The task here is to find the biaxial strain in the (0001) plane that brings the volume per atom of W3MoS8 (P-6m2) to 16.53 Å³, with a tolerance of 0.06 Å³. The answer comes from calculations with PBE+D3(BJ) using VASP. Calculations are available only at the following settings: -4.5, -3, -1.5 and 0 %.

At 0 %, the first calculation gives 17.37 Å³. The value so far is too high. Since stretching a crystal usually gives it more volume, the next setting should lie on the side this indicates, so we try -1.5 %. It gives 16.94 Å³. A linear estimate from the last two runs puts the target at about -2.9 %. The nearest setting we can use is -3 %, and it gives 16.52 Å³. This is within the tolerance of the target, so the search ends here.